The aim was to find, among 12 crystals that contain tin, one whose minimum optical phonon frequency is 40 cm⁻¹ to within 2 cm⁻¹. I used PET-OMat-S in UPET and calculated one candidate at a time. For each candidate, the bulk modulus is already known from earlier calculations. I collect these values in the following table.

| candidate | bulk modulus (GPa) |
|---|---|
| Si2SnC5 (P3m1) | 165.01 |
| Si3GeSn2C4 (P3m1) | 129.57 |
| Mn2ReSn (Heusler) | 225.99 |
| MgSnAs2 (R3m) | 42.05 |
| Si6SnC (Cm) | 90.47 |
| Al5Au4Sn3 (P-42m) | 80.88 |
| TiReSnTe6 (Cm) | 19.85 |
| AgPd2Sn2 (P3m1) | 96.36 |
| ZrHfSn2O8 (Pm) | 34.58 |
| MnSnO3 (R3c) | 151.56 |
| LuCo2GeSn (I4mm) | 107.24 |
| Nb2CoCuSn2 (P3m1) | 127.37 |

I relied on a trend seen in earlier results for crystals that contain tin: where the bulk modulus is higher, the minimum optical phonon frequency is mostly higher as well. The first candidate is Al5Au4Sn3, and its minimum optical phonon frequency comes out as 55 cm⁻¹. That is too high, so I turned next to a crystal with a lower bulk modulus: MgSnAs2, whose bulk modulus is 42.05 GPa. It gives 45 cm⁻¹. A straight line through the last two results puts the target at a bulk modulus of about 22.63 GPa. Of the remaining candidates, TiReSnTe6 comes nearest, at 19.85 GPa. It gives 41 cm⁻¹. This crystal is the one I was looking for.